Screening of crystals that contain lead for a specified effective electron mass

Which of the 9 crystals that contain lead has an effective electron mass of 1.30 mₑ, within 0.03 mₑ? To answer this, candidates were calculated one after another with r2SCAN+rVV10 in the unnamed plane-wave code. The crystal structures used in these calculations had previously been relaxed with PBEsol. The band gap of each candidate, as obtained in earlier calculations, appears in the table below.

| candidate | band gap (eV) |
|---|---|
| Zr2TiPb3O9 (Amm2) | 3.047 |
| CdPbTe2 (Cm) | 1.099 |
| HfSi4PbN8 (Pm) | 1.324 |
| Pb8Te4Se3S (R-3m) | 0.672 |
| ZnHgPb2S4 (Cm) | 0.904 |
| Si2Ge2PbC5 (R3m) | 0.360 |
| Si3GePbC5 (R3m) | 0.375 |
| Pb8Te4SeS3 (R-3m) | 0.716 |
| Ge4PbC5 (R3m) | 0.932 |

In previous work on crystals that contain lead, crystals with a larger band gap were found for the most part to have a larger effective electron mass. This observation informed the order in which candidates were examined.

We began with CdPbTe2, for which the effective electron mass was calculated to be 0.86 mₑ.

To raise the value, a candidate with a larger band gap was selected. HfSi4PbN8, with 1.324 eV, gave 0.49 mₑ.

Contrary to the rule of thumb, the value for HfSi4PbN8 lies further from the target, so the band gap is not all that matters. The search was continued. Since the value was too low, Zr2TiPb3O9 was calculated next, its band gap of 3.047 eV being larger. The result was 1.29 mₑ.

As the value lies within the tolerance, this is the crystal sought, found after three runs.